We screened 11 crystals of space group Cmc2_1 for a formation energy of -1.113 eV/atom, within 0.080 eV/atom, by calculating one candidate at a time with PBE in VASP 6.6.1.

The mean nearest-neighbour distance of each candidate, known from earlier calculations, is listed below.

```
candidate  mean nearest-neighbour distance (Å)
Cd3TeSe2                                 2.714
Sc3BN4                                   1.867
GaIn2As3                                 2.553
Cs2S3                                    2.642
NbInO4                                   1.951
AlIn2As3                                 2.574
MgZnCdS3                                 2.429
Cs2Te3                                   3.251
LaAsO4                                   1.910
WP2                                      2.277
InCdAgSb2                                2.935
```

Earlier results for crystals of space group Cmc2_1 showed that those with a larger mean nearest-neighbour distance mostly had a higher formation energy. This trend guided the choice of candidates.

1. The search started with AlIn2As3 and obtained -0.305 eV/atom.
2. This result was too high, so a crystal with a smaller mean nearest-neighbour distance was taken next: NbInO4, with 1.951 Å, gave -2.169 eV/atom.
3. A straight line through the last two results placed the target at a mean nearest-neighbour distance of about 2.304 Å. Of the remaining candidates, WP2 came closest, with 2.277 Å, and gave -0.396 eV/atom.

The search terminated after three runs without identifying the wanted crystal. Its mean nearest-neighbour distance was constrained by the results and the guiding rule to lie between 1.951 Å and 2.277 Å, yet the untried candidates all lay outside this range. The result closest to it was -0.396 eV/atom, obtained for WP2.